Which strain along [110] under uniaxial stress brings the uniaxial stress of Hf2TiSiO8 (I-4m2) to 1.76 GPa within 0.40 GPa? PBEsol runs in ABINIT decide it. The settings are limited to -2.4, -1.2, +1.2 and +2.4 %.

Start at +2.4 %, giving 3.62 GPa. Value too high. Because more stretching needs more tensile stress, the search moves to −1.2 %. Result: −1.78 GPa. A straight line through the last two results points to about +1.2 %. +1.2 % is the nearest setting and gives 1.80 GPa. This lies within tolerance. No further runs are needed.

The runs are collected in the table below, earliest first.

| strain (%) | uniaxial stress (GPa) |
|---|---|
| 2.4 | 3.62 |
| −1.2 | −1.78 |
| 1.2 | 1.80 |